Among 10 crystals of space group Cmmm, one with a mean nearest-neighbour distance of 2.864 Å, within 0.040 Å, was sought. Candidates were calculated one after another with r2SCAN, using VASP 6.6.1.

The following table gives the known mean atomic mass of each candidate.

```
candidate   mean atomic mass (u)
ZrTiO4                      33.8
NbRe3                      162.9
NbMo3                       95.2
Hf3SnO8                     65.2
Ba3ZrTi2O9                  49.5
NiCu3                       62.3
SnPb3Te4                   156.3
MgSb2O6                     40.4
TiGeO4                      30.7
IrRu3O8                     52.0
```

For crystals of space group Cmmm, earlier results indicated that the mean nearest-neighbour distance was mostly larger where the mean atomic mass was higher. This rule guided the search.

The first candidate was MgSb2O6, whose mean nearest-neighbour distance came out as 1.955 Å. Too low. The search moved to a higher mean atomic mass and chose SnPb3Te4, at 156.3 u, which gave 3.231 Å. A candidate with a lower mean atomic mass was needed because the result was too high. NbMo3, with 95.2 u, gave 2.722 Å. After three runs, the search ended without a match. The results so far and the rule that guided the search placed the mean atomic mass of the wanted crystal between 95.2 u and 156.3 u, but none of the untried candidates fell in that range. The closest result was that of NbMo3, at 2.722 Å.